The question here is at which biaxial strain in the (11-20) plane the mean nearest-neighbour distance of Al2Ga2InN5 (R3m) reaches 1.926 Å, within 0.002 Å. We'll answer it with r2SCAN calculations in VASP 6.6.1. We can only run it at -2.4, -1.6, -0.8 and 0 %, so those are the settings to pick from.

We start at 0 % and get 1.931 Å.

We know that stretching a crystal usually moves its atoms apart. With the current value too high, the sensible next step is -0.8 %, and that gives 1.922 Å. We end up between -0.8 % and 0 %, two adjacent settings whose results straddle 1.926 Å. Neither is close enough. If we pick the nearer, that's -0.8 % at 1.922 Å, and a straight line between the two results crosses the target at around -0.44 %.